To find the pressure at which ZnO (wurtzite) had a lattice parameter a of 3.219 Å, within 0.005 Å, a series of PET-OMat-S calculations was run in UPET. The calculations were restricted to the settings 0, 4, 8 and 12 GPa, and no other values were accessible.

At 0 GPa, the first run gave 3.288 Å. The value so far was too high. Since pressure usually shortens the lattice parameters, the next run used 4 GPa, which gave 3.255 Å. Drawing a straight line through the last two results placed the target near 8.4 GPa. The closest setting available was 8 GPa, and it gave 3.228 Å. That step moved towards the target without reaching it, and a run further on, at 12 GPa, gave 3.203 Å. For 8 GPa and 12 GPa, two neighbouring settings, the results enclosed the target of 3.219 Å without either coming within the tolerance. I therefore recorded 8 GPa as the closest, with 3.228 Å. Along a straight line between the two results, the target was reached at about 9.4 GPa.